### Screening films that contain gallium by electron affinity

Our aim was to identify, among 10 films that contain gallium, a crystal with an electron affinity of 3.981 eV to within 0.030 eV. Each candidate's electron affinity was calculated in turn with SCAN in GPAW. Structural relaxation had already been carried out with PBE before these values were calculated. For each of the candidates, the band gap is available from previous calculations, as shown below.

```
candidate          crystal structure                     film  band gap (eV)
GaP(10-10)                  wurtzite                   13.4 Å            1.6
TaGaC2(11-20)                    R3m                    8.6 Å            0.8
Ga2AsP(11-20)                    R3m                    8.0 Å            1.4
Al2Ga3As5(100)                  Imm2                    4.1 Å            2.0
Ga3AlAs4(010)                     Cm                    4.1 Å            2.1
GaIn2N3(100)                   I-4m2                    5.2 Å            0.6
GaSb(110)                          –  11 Å, Sb at the surface            0.5
Ga5Bi2Sb3(110)                     –  11 Å, Bi at the surface            0.3
Ga4In2SbAsP4(100)                  –   8 Å, Sb at the surface            1.4
AlGa4P5(010)                    Imm2                    9.7 Å            1.3
```

The selection was guided by the trend seen earlier for films that contain gallium, in which a larger band gap mostly comes with a smaller electron affinity.

Our starting point was Al2Ga3As5(100), for which the calculation gave 3.668 eV.

That was lower than wanted, so the search continued with Ga2AsP(11-20), which has a smaller band gap at 1.4 eV. Its result was 4.000 eV.

This is the crystal that was sought, so the search ended here after two runs.